Goal: a lattice parameter a of 5.082 Å for SrO (rock salt), within 0.009 Å, by choice of pressure. The runs are done with PBEsol in VASP. The choice of settings is limited to 0, 3, 6, 9 and 12 GPa.

We start at 0 GPa and obtain 5.134 Å. The value so far is too high. Since pressure usually shortens the lattice parameters, the next run uses 6 GPa. It gives 5.039 Å. A straight line through the last two points hits the target at about 3.3 GPa. At 3 GPa, the closest available, we obtain 5.083 Å. The result lies within the tolerance, and the target of 5.082 Å is met after three runs.